Among 10 crystals of space group I-4, one is sought whose maximum zone-centre phonon frequency without LO shift lies within 10.0 cm⁻¹ of 217.3 cm⁻¹. Candidates are calculated one after the other, using PBEsol in VASP 6.6.1. For each candidate, the volume per atom is known from earlier calculations. The values follow.

| candidate | volume per atom (Å³) |
|---|---|
| In2CdS4 | 25.2 |
| InCdAgSiSe4 | 28.0 |
| In2CdSe4 | 28.2 |
| In2CdTe4 | 34.5 |
| Al2CdS4 | 22.1 |
| Al4GaSb5 | 29.2 |
| LiAlGeO4 | 12.2 |
| Ga4InSb5 | 29.7 |
| AlGaAu2Se4 | 24.0 |
| ZnAu2SiS4 | 19.9 |

Within crystals of space group I-4, the maximum zone-centre phonon frequency without LO shift is mostly lower where the volume per atom is larger. Earlier results show this trend. It guides which candidate comes next.

1. First candidate: InCdAgSiSe4, with a maximum zone-centre phonon frequency without LO shift of 228.0 cm⁻¹.
2. The result is above the target. The next candidate should have a larger volume per atom. In2CdSe4, at 28.2 Å³, gives 213.8 cm⁻¹.

The crystal meets the target. No further candidates are needed.